To identify which of 13 crystals that contain gold has a density of 7.2 g/cm³ within 0.1 g/cm³, we calculate the candidates one at a time with PBE+D3(BJ) in SIESTA. The table below lists the mean atomic mass of each candidate, which is known beforehand.

```
candidate,mean atomic mass (u)
In4Ag3AuI4N4 (C2),96.5
InAuCl4 (C2/m),75.6
Cs4AgAu3O4 (Fmm2),107.9
InAuIN (I2_12_12_1),113.2
BaAuTeF (P4/nmm),120.2
GaAuCl4 (C2/m),68.1
Cs2AgAuO2 (Fmmm),100.4
In2AgAuI2N2 (C2),102.0
CsAuO (I4/mmm),115.3
K4AgAuP2 (C2/m),65.4
In4AgAu3I4N4 (C2),107.6
Cs4Ag3AuO4 (Fmm2),93.0
K2AuP (Cmcm),76.5
```

For crystals that contain gold, earlier results link a higher mean atomic mass to a higher density in most cases, which directs the search.

The first candidate, K4AgAuP2, gives 4.1 g/cm³. This is too low, so we turn to a crystal with a higher mean atomic mass: InAuIN, with 113.2 u, gives 7.7 g/cm³. The last two results place the target at a mean atomic mass of about 106.6 u on a straight line. Nearest among the remaining crystals is In4AgAu3I4N4 (107.6 u), which gave 7.3 g/cm³. With this result, the search finds the crystal that matches the target of 7.2 g/cm³.